This memo describes a search for the thickness of a film with (10-10) faces at which GaP (wurtzite) has a minimum direct gap of 1.408 eV, within 0.006 eV. Each run is a calculation with PBEsol in VASP. Only the settings 6.6, 10, 13.3 and 16.6 Å can be used for the calculations.

We start at 6.6 Å, which gives 1.539 eV.

The starting setting sat at the edge of what is available, and the value it produced is too high. That leaves only settings on one side. Running 10 Å next gives 1.409 eV. That result is close enough to 1.408 eV, and the search stops.